# A target mean nearest-neighbour distance among crystals of space group F-43m

Which of 9 crystals of space group F-43m has a mean nearest-neighbour distance of 2.656 Å, within 0.030 Å? The mean nearest-neighbour distance is calculated with MACE-MPA-0 in MACE for one candidate at a time.

For all candidates, the mean atomic mass is already available, as listed below.

| candidate | mean atomic mass (u) |
|---|---|
| FeCoNi2 | 58.0 |
| LiYCu4 | 58.3 |
| LiPtRhBi | 128.5 |
| Cu8SeSO2 | 54.3 |
| GaNiPtRe | 127.4 |
| InNi2Ag | 85.0 |
| InAu4P | 155.6 |
| PrInPt4 | 172.7 |
| Li5PO | 11.7 |

Earlier results for crystals of space group F-43m show that those with a higher mean atomic mass mostly have a larger mean nearest-neighbour distance. This guides the choice of candidates. The calculation for Li5PO, taken first, yields 2.100 Å. This result is too low, so the next candidate has a higher mean atomic mass: InNi2Ag, with 85.0 u. It gives 2.694 Å. Too high a value calls for a lower mean atomic mass, so LiYCu4 (58.3 u) follows. It gives 2.675 Å. This is the crystal that was looked for, and the search ends.